# Pressure required for a target density in TiMoS4 (P-6m2)

This entry documents a search for the pressure at which TiMoS4 (P-6m2) attains a density of 4.615 g/cm³ (tolerance 0.020 g/cm³), using LDA in CP2K 2026.2. The search is restricted to the computed settings, namely 0, 2, 4 and 6 GPa.

At 0 GPa, the initial calculation yields 4.365 g/cm³.

As pressure raises the density, and the value obtained so far was too low, the search continued with 4 GPa. The result was 4.626 g/cm³.

As the result falls within the tolerance, the search is complete.

For reference, interpolation between the runs gives about 3.83 GPa for exactly 4.615 g/cm³.